The aim is to find the share of Al replaced by In at which YAlN2 (P3m1) has a volume per atom of 17.255 Å³, within 0.100 Å³. The volume per atom is calculated with SevenNet-0 in SevenNet. The available settings are limited to 0, 33.3, 66.7 and 100 %.

We start at 33.3 %, which gives 15.533 Å³. This falls short of the target. A second run at 100 % is needed to find the direction, and it gives 17.274 Å³. With this result inside the tolerance, the search is complete after two runs. Interpolation between the runs places exactly 17.255 Å³ at about 99.3 %.